At what pressure does CdS (zinc blende) have a minimum direct gap of 2.10 eV, within 0.01 eV? Calculations with HSE06@PBE in GPAW 26.7.0 answer this. Structural relaxation preceded these calculations and was done with PBEsol. The data cover the settings 0, 2, 4 and 8 GPa and no others.

The first run, at 0 GPa, gives 2.02 eV. Too low a value at the very first setting, which lies at one end of the range, leaves settings on one side only. Of these, 2 GPa is tried next and gives 2.10 eV. That result meets the target of 2.10 eV within the tolerance, so no further runs are needed.